Our task is to find the biaxial strain in the (001) plane at which YNiSb (half-Heusler) has a minimum direct gap of 1.279 eV, within 0.006 eV. We shall do this by running r2SCAN calculations in GPAW. Runs are possible at -1.6, -0.8, 0, +0.8 and +1.6 %, and at no other settings in between or beyond these.

Starting at 0 %, we obtain 1.330 eV.

Since the result is too high and one point tells us nothing about the direction, we add a run at +0.8 %. This gives 1.279 eV.

That falls within the tolerance, and the search is complete.